Using pressure to steer Co2NiIr (P4/mmm) toward a chosen maximum zone-centre phonon frequency without LO shift

This search concerns Co2NiIr (P4/mmm): which pressure gives a maximum zone-centre phonon frequency without LO shift of 266 cm⁻¹, within 2 cm⁻¹? Each run is a PBE calculation in VASP 6.6.1. We can only run the calculations at 0, 4, 8, 12 and 16 GPa.

The first run, at 16 GPa, gives 276 cm⁻¹. The value from the first run, made at the extreme setting, is too high. With only one direction left, we take 12 GPa next. The result is 266 cm⁻¹. The value lies within the tolerance of the target, so no further runs are needed.